## Adjusting the thickness of a film with (10-10) faces to set the band gap of MgTe (NiAs type)

For MgTe (NiAs type), the question is which thickness of a film with (10-10) faces brings the band gap to 1.257 eV, within 0.020 eV. Runs with PBE+D4 in VASP 6.6.1 settle it. Only a discrete set of settings can be examined here, namely 7.2, 10.9, 14.5 and 18.1 Å.

We begin at 10.9 Å and obtain 1.391 eV. This is too high, and a single run does not tell us in which direction to move, so a second run is made at 14.5 Å. It gives 1.247 eV. That is within the tolerance, and the search stops here.